# Screening crystals of space group R3m for a target Debye temperature

We have 10 crystals of space group R3m. We want one with a Debye temperature of 695.6 K, give or take 20.0 K. Each candidate is calculated in turn, using PET-OMAD-S+D3(BJ) in UPET. The table below lists the mean nearest-neighbour distance for each candidate. These values come from earlier calculations.

| candidate | mean nearest-neighbour distance (Å) |
|---|---|
| Ga5As4P | 2.39 |
| Si4SnC5 | 1.89 |
| YAl2InN4 | 2.16 |
| Al4InP5 | 2.36 |
| AlGa4Sb5 | 2.62 |
| Y2ScGaN4 | 2.27 |
| Sc2AlGa2N5 | 2.12 |
| Ga7Sb2As5 | 2.46 |
| Al4Ga3As6N | 2.32 |
| Mg2Cd2TeS3 | 2.48 |

Among crystals of space group R3m, a larger mean nearest-neighbour distance mostly goes with a lower Debye temperature. This guides our choice.

We begin with Ga5As4P. Its calculated Debye temperature is 325.1 K. Since the value is too low, a crystal with a smaller mean nearest-neighbour distance is chosen next. This is Sc2AlGa2N5, with 2.12 Å, and it gives 816.1 K. Fit a straight line to the last two points. The target falls at a mean nearest-neighbour distance of roughly 2.19 Å. We pick YAl2InN4 (2.16 Å), the nearest one left. We get 689.7 K. That is our crystal. In total we made three runs.